## Controlling the density of ZrN (rock salt) with the biaxial strain in the (001) plane: a worked exercise

We want the biaxial strain in the (001) plane at which ZrN (rock salt) has a density of 7.175 g/cm³. A deviation of up to 0.020 g/cm³ is acceptable. The calculations use PET-OMAD-S in UPET. The calculations are limited to the settings 0, +1, +2 and +3 %.

Step 1: run at 0 %. The value is 7.418 g/cm³.

The value so far is too high. We know that stretching a crystal usually lowers its density. This tells us which side to search. The next setting is +2 %, and it gives 7.178 g/cm³. The result agrees with the target 7.175 g/cm³ within the tolerance. We stop after two runs.